From 8 crystals with the bcc structure, a crystal with a longitudinal speed of sound of 6.82 km/s, within 0.10 km/s, is to be found. Candidates are calculated singly with LDA in Quantum ESPRESSO. The volume per atom of each candidate is known from earlier calculations and is listed below.

| candidate | volume per atom (Å³) |
|---|---|
| W | 15.356 |
| Fe | 10.427 |
| Ta | 17.188 |
| Tl | 27.160 |
| Mo | 15.040 |
| Cr | 10.860 |
| V | 12.537 |
| Nb | 17.107 |

In choosing among the candidates, use is made of the observation that, for crystals with the bcc structure, a larger volume per atom mostly goes with a lower longitudinal speed of sound. Tl is calculated first, giving 2.09 km/s. This is too low, so a crystal with a smaller volume per atom is taken next: V, with 12.537 Å³. It gives 6.01 km/s. Since the value is too low, Fe is calculated next for its smaller volume per atom of 10.427 Å³. The result is 6.80 km/s. The crystal sought is thus identified after three runs.